Which of 15 crystals that contain ruthenium has a density of 6.06 g/cm³, within 0.20 g/cm³? The density is calculated with MACE-MPA-0 in MACE for one candidate at a time.

The search can draw on the mean atomic mass of each candidate, already known and given in the table below.

| candidate | mean atomic mass (u) |
|---|---|
| TiCuRuW (P4mm) | 99 |
| LaYRu6B4 (P6/mmm) | 73 |
| MnCoRuSi (F-43m) | 61 |
| Ta3Co5Rh2Ru2 (Pmm2) | 104 |
| RuGe2 (I4/mmm) | 82 |
| CoNiRu2Si4 (Pm) | 54 |
| AgRu (Pmmn) | 104 |
| CuRu (P4/mmm) | 82 |
| NiPtRu2Ge4 (Pm) | 93 |
| Al6Co2RhRu3 (P2/m) | 57 |
| Al3Rh2Ru (P-3m1) | 65 |
| Sr4TiRuO8 (Cmmm) | 45 |
| RuPbO3 (R3m) | 71 |
| CrAlRu2 (Heusler) | 70 |
| Sr2RuSnO6 (P4/mcc) | 49 |

For crystals that contain ruthenium, previous results indicate that the density is mostly higher where the mean atomic mass is higher. The search uses this to select candidates.

CrAlRu2 is taken first, with a result of 8.65 g/cm³. This is too high, so a crystal with a lower mean atomic mass comes next: Sr4TiRuO8, with a mean atomic mass of 45 u. It gives 5.28 g/cm³. A straight line through the last two results puts the target at a mean atomic mass of about 51 u. Among the crystals left, Sr2RuSnO6 comes nearest, with 49 u, and it gives 6.17 g/cm³. The result agrees with 6.06 g/cm³ within the tolerance, which identifies this crystal as the one sought.